# Looking for a crystal with a chosen work function among films with (0001) faces that contain tin

In this part I wanted to find out which of 12 films with (0001) faces that contain tin has a work function of 4.42 eV, within 0.03 eV. I calculated the work function for one candidate at a time with r2SCAN in the unnamed plane-wave code.

For each candidate, the mean nearest-neighbour distance is known from earlier calculations, as shown in the following table.

```
candidate        crystal structure                     film  mean nearest-neighbour distance (Å)
Hf5In4Sn6(0001)                  –  13 Å, In at the surface                               2.9597
MoSiSn(0001)                P3_212                   11.7 Å                               2.5875
AlCu2Sn2(0001)                   –  13 Å, Al at the surface                               2.6021
Mg3Sn(0001)               P6_3/mmc                   12.9 Å                               3.1020
HfSn2(0001)                      –  13 Å, Sn at the surface                               2.9560
Pt2Sn3(0001)              P6_3/mmc                   19.5 Å                               2.7287
InAuSn(0001)                  R-3m                    7.6 Å                               2.8417
Cu2Sn3(0001)              P6_3/mmc                    6.3 Å                               2.6541
Mg2PtSn(0001)             P6_3/mmc                    8.4 Å                               2.7172
Cu3Sn(0001)               P6_3/mmc                    4.3 Å                               2.5812
InCu2Sn2(0001)                   –  13 Å, In at the surface                               2.6259
Hf5Sn6Pb4(0001)                  –  13 Å, Pb at the surface                               2.9453
```

My choice was guided by a trend in earlier results for films with (0001) faces that contain tin: those with a larger mean nearest-neighbour distance mostly have a smaller work function.

The search started with Mg3Sn(0001), whose work function turned out to be 3.59 eV. Since the result was below the target, I moved to a smaller mean nearest-neighbour distance and tried InAuSn(0001) (2.8417 Å), which gave 4.42 eV. I found that InAuSn(0001) reaches 4.42 eV, which meets the target, so the search ended here after two runs.